Finding the biaxial strain in the (0001) plane that gives InAg9SnBi (P3m1) a prescribed volume per atom

Calculations with PET-MAD-S 1.6 in UPET 0.3.1 are used to determine the biaxial strain in the (0001) plane at which the volume per atom of InAg9SnBi (P3m1) equals 19.28 Å³, within 0.02 Å³. Only a limited set of settings is available for the calculations, namely -1, 0, +1 and +2 %.

The search is begun at 0 %, where 19.43 Å³ is found. The next setting is fixed by the observation that stretching a crystal usually gives it more volume. As the present value is too high, the run is made at −1 %. It gives 19.27 Å³. The target of 19.28 Å³ is thus met within the tolerance, and the search is complete after two runs. Interpolation between the calculated points places exactly 19.28 Å³ at roughly −0.94 %.